## HfSnO4 (P4/mmm): finding the pressure for a given volume per atom

Question: at which pressure does the volume per atom of HfSnO4 (P4/mmm) reach 10.241 Å³, within 0.020 Å³? Calculations with LDA in SIESTA 5.4.2 answer it. The set of possible settings is fixed. It consists of 0, 4, 8 and 12 GPa.

Start at 0 GPa. Result: 10.703 Å³. Because pressure lowers the volume per atom and the current value is too high, the next setting to try is 8 GPa. This yields 10.383 Å³. From the last two runs, a straight line puts the target at about 11.5 GPa. At 12 GPa the value is 10.244 Å³. The result is close enough to the target 10.241 Å³. No further run is needed.